### Finding the strain along [001] under uniaxial stress at which ZrHfSi2O8 (I-4) reaches a target volume per atom

We look for the strain along [001] under uniaxial stress at which ZrHfSi2O8 (I-4) has a volume per atom of 9.875 Å³. A difference of 0.010 Å³ is allowed. The runs use PET-MAD-S 1.6 in UPET. The choice is limited to -2, -1, 0, +1 and +2 %. A run at a setting in between is not possible.

We start at 0 %. The result is 9.773 Å³. From physics we know that stretching a crystal usually gives it more volume. The current value is too low, so we move to +2 %. The result is 9.879 Å³. This meets the target. The search is over after two runs. By interpolation, the setting for exactly 9.875 Å³ is about +1.92 %.